## Which of the crystals that contain barium comes closest to the wanted density of states near the Fermi level

This page tracks a search through 11 crystals that contain barium for a density of states near the Fermi level of 0.105 states/eV per atom within 0.020 states/eV per atom, with each candidate calculated separately in Quantum ESPRESSO 7.5 at the r2SCAN level. The geometries were taken from an earlier relaxation with PBEsol. For guidance, the table below gives the known mean atomic mass of each candidate.

| candidate | structure | mean atomic mass (u) |
|---|---|---|
| BaB3C5 | Amm2 | 26 |
| BaSi2 | P6/mmm | 64 |
| BaCo2CN | Fmmm | 56 |
| Ba2CaSi6 | P-3m1 | 54 |
| Ba2CaOsO6 | Fm-3m | 60 |
| BaMnPd2 | P4/mmm | 101 |
| Ba2SrSi6 | P-3m1 | 59 |
| Ba2NbVO6 | P4/mmm | 51 |
| BaMnAu2 | P4/mmm | 147 |
| Ba2ZrMoO6 | Fm-3m | 56 |
| CsBa | C2/m | 135 |

Since earlier results for crystals that contain barium show that those with a higher mean atomic mass mostly have a higher density of states near the Fermi level, we let the mean atomic mass guide which candidate comes next.

For Ba2CaSi6, the first candidate, the calculation yields 0.273 states/eV per atom. Because the result is too high, we choose BaB3C5 next, whose mean atomic mass of 26 u is lower. Its value is 0.067 states/eV per atom. Below target. The next choice is Ba2NbVO6, with a higher mean atomic mass of 51 u. Its result is 0.238 states/eV per atom. The search ends here without a match. Going by the results so far and the rule that guided the search, the crystal we are after should have a mean atomic mass between 26 u and 51 u, but none of the candidates we have not yet tried falls in that range. The closest result came from BaB3C5, at 0.067 states/eV per atom.